Selecting a crystal by effective electron mass from crystals of space group Pm-3m

Of 9 crystals of space group Pm-3m, one is sought whose effective electron mass comes to 0.27 mₑ, within 0.01 mₑ. Each candidate is calculated in turn with LDA in FLEUR. All structures come from an earlier relaxation with PBEsol. Each candidate's band gap, as found in earlier calculations, appears in the table below.

```
candidate	band gap (eV)
Ca3SbN	0.32
Ca3PN	0.67
KNa3I4	3.26
Na4Br3Cl	4.03
Li4Cl3F	5.56
Ca3AsN	0.61
Ca3BiN	0.30
Mg3SbH3	1.24
BaSr3F8	6.31
```

Among crystals of space group Pm-3m, a larger band gap has mostly gone with a larger effective electron mass in earlier results, and the search uses this as a guide.

1. First comes Ca3AsN. Its effective electron mass is 0.23 mₑ.
2. Too low, so the search moves to a larger band gap. The choice is Mg3SbH3, with 1.24 eV, which gives 0.22 mₑ.
3. This goes against the rule of thumb: the value for Mg3SbH3 lies further from the target. Other factors besides the band gap play a part. To raise the result, a crystal with a larger band gap is taken: KNa3I4 (3.26 eV). Its result is 0.27 mₑ.

Its result meets the target of 0.27 mₑ within the tolerance, and the search among the crystals ends.